Setting the in-plane stress of NaMnAs (P4/nmm) through the biaxial strain in the (110) plane

Which biaxial strain in the (110) plane brings the in-plane stress of NaMnAs (P4/nmm) to −1.281 GPa within 0.200 GPa? LDA runs in CP2K decide it. Settings other than -2.4, -1.2, +1.2 and +2.4 % cannot be run.

First run at −2.4 %: −2.790 GPa.

Because more stretching needs more tensile stress and the current value is too low, −1.2 % is tried next. It gives −1.304 GPa. This is within tolerance, and the search ends after two runs.